We screen 12 crystals of four elements for an effective electron mass of 0.12 mₑ, within 0.03 mₑ, calculating one candidate after another with RPBE in VASP. Structural relaxation preceded these calculations and was done with PBEsol.

Earlier calculations give the minimum direct gap of each candidate, listed below.

| candidate | structure | minimum direct gap (eV) |
|---|---|---|
| ScHf2AlO7 | C2 | 4.3 |
| BaSrBi4O12 | P2/m | 1.6 |
| Al6Sb3AsP2 | Pmm2 | 0.9 |
| YSc2Ga2N5 | R-3m | 1.6 |
| Pb5Te2Se2S | R3m | 0.5 |
| K2NbSbO6 | Pmm2 | 1.5 |
| YSc2Al2N5 | R-3m | 1.5 |
| Ba10As5Br4Cl | R-3m | 1.2 |
| YScHf2O7 | C2 | 4.9 |
| NaTiCuN2 | P-4m2 | 1.5 |
| Ba3HfTi2O9 | P4mm | 2.0 |
| Ba10P5Br4Cl | R-3m | 1.3 |

Earlier results for crystals of four elements show that those with a larger minimum direct gap mostly have a larger effective electron mass, which guides the choice. We start with BaSrBi4O12, which gives 0.44 mₑ. To lower the result, Pb5Te2Se2S is chosen for its smaller minimum direct gap of 0.5 eV. It gives 0.14 mₑ. At 0.14 mₑ, Pb5Te2Se2S reaches the target of 0.12 mₑ. In total, two runs were needed.